Which of 10 crystals that contain fluorine has a band gap of 5.10 eV, within 0.20 eV? The band gap is calculated for one candidate at a time with HSE06@PBE in GPAW 26.7.0. The crystal structures were relaxed beforehand with r2SCAN.

The table lists the known mean atomic mass of every candidate.

```
candidate  structure  mean atomic mass (u)
PbIF          P4/nmm                117.70
K2SnPbF6      P4/mmm                 51.81
ZnF2        fluorite                 34.46
CsNaBeF4        P6_3                 34.41
KBrF4         I4/mcm                 32.50
ZnBe2F6         C222                 21.93
NaF        rock salt                 20.99
HgF2        fluorite                 79.53
CdF2        fluorite                 50.14
NaCdCO3F       P-6m2                 30.63
```

The choice is guided by earlier results for crystals that contain fluorine, in which the band gap is mostly smaller where the mean atomic mass is higher.

For CsNaBeF4, the first candidate, the band gap comes out as 8.53 eV. The value is too high. HgF2 is calculated next, because its mean atomic mass of 79.53 u is higher. The result is 2.97 eV. From the last two results, a linear estimate gives a mean atomic mass of about 62.24 u. The closest candidate left is K2SnPbF6 (51.81 u), which gives 2.78 eV. Contrary to the rule of thumb, K2SnPbF6 departs further from the target, showing that mean atomic mass does not decide alone. To raise the result, ZnF2, with a lower mean atomic mass of 34.46 u, is calculated next: 5.78 eV. Too high, so the search turns to a higher mean atomic mass, choosing CdF2 (50.14 u), which gives 5.09 eV. This crystal meets the criterion, and the search concludes after five runs.